Task: find which of 15 crystals of space group Fm-3m has a band gap of 5.3 eV, within 0.2 eV. The band gap is calculated for one candidate at a time, with PBE0@PBE in GPAW 26.7.0. The crystal structures were relaxed beforehand with r2SCAN. The mean atomic mass of each candidate is already known:

| candidate | mean atomic mass (u) |
|---|---|
| Cs2PtF6 | 63.88 |
| BaSrHf2O6 | 67.79 |
| Tl2SiF6 | 61.20 |
| Ba2ZrPbO6 | 66.91 |
| Sr6BiSbN2 | 88.45 |
| K2TeBr6 | 76.14 |
| KNa2InF6 | 31.39 |
| Sr2HfSnO6 | 56.84 |
| K2SiF6 | 24.47 |
| K2SnBr6 | 75.15 |
| Ba2ZrHfO6 | 64.04 |
| Cs2NaBiCl6 | 71.05 |
| Cs3LuBr6 | 105.31 |
| Na3YBr6 | 63.73 |
| Cs2AgSbI6 | 125.69 |

Earlier results for crystals of space group Fm-3m show that a higher mean atomic mass mostly goes with a smaller band gap. This guides the choice. Start: Sr2HfSnO6, with a band gap of 6.5 eV. Above target. Next candidate: Cs2NaBiCl6, whose mean atomic mass is higher at 71.05 u. Result: 5.4 eV. That matches the target of 5.3 eV. This is the crystal sought.